## Finding the biaxial strain in the (001) plane at which KMgF3 (cubic perovskite) reaches a target volume per atom

We look for the biaxial strain in the (001) plane at which KMgF3 (cubic perovskite) has a volume per atom of 13.70 Å³. A difference of 0.03 Å³ is allowed. The runs use PBE in VASP 6.6.1. The choice is limited to 0, +1.2, +2.4 and +3.6 %. A run at a setting in between is not possible.

We start at 0 %. The result is 13.25 Å³. With the value too low, and knowing that stretching a crystal usually gives it more volume, we choose +1.2 %. This run gives 13.47 Å³. A straight line through the last two runs reaches the target at about +2.5 %. The nearest available setting is +2.4 %. It gives 13.69 Å³. This is close enough to 13.70 Å³. The search ends after three runs.